Screening films that contain zirconium for a given ionisation energy

The aim is to find, among 13 films that contain zirconium, one whose ionisation energy equals 6.4 eV within 0.1 eV. Candidates are calculated one at a time with PBEsol, using the unnamed code.

Earlier calculations give the band gap for every candidate, as listed in the following table.

\begin{tabular}{lrrr}
\hline
candidate & crystal structure & film & band gap (eV) \\
\hline
ZrS2(001) & P2\_1/c & 15.6 Å & 0.9 \\
Sr2ZrHfO6(100) & I4/m & 11.5 Å & 3.9 \\
ZrHfO4(001) & P-42\_1m & 6.4 Å & 4.0 \\
Zr5Si5Se4O16(001) & – & 13 Å, Se at the surface & 0.4 \\
Zr5Se2O8(101) & – & 15 Å, Se at the surface & 1.3 \\
ZrGeO4(010) & Cmmm & 10.0 Å & 0.7 \\
Zr3S2O4(100) & – & 8 Å, S at the surface & 1.3 \\
ZrHfC2(10-10) & R-3m & 3.8 Å & 0.4 \\
Li2MgZrO4(100) & I-4m2 & 4.2 Å & 3.9 \\
ZrTiPb2O6(010) & Amm2 & 8.0 Å & 2.7 \\
ZrInAgTe3(010) & P2\_1/m & 8.2 Å & 0.7 \\
Zr2AuIrSn2(11-20) & R3m & 4.5 Å & 0.1 \\
ZrSe2(100) & P2\_1/c & 12.8 Å & 0.3 \\
\hline
\end{tabular}

Earlier results for films that contain zirconium show that those with a larger band gap mostly have a higher ionisation energy. This guides the choice of candidates.

1. The first candidate is ZrHfC2(10-10), with a calculated ionisation energy of 3.6 eV.
2. To raise the result, we select ZrHfO4(001), with a larger band gap of 4.0 eV. Its value is 6.4 eV.

With a result matching 6.4 eV, this crystal is the one sought, identified after two runs.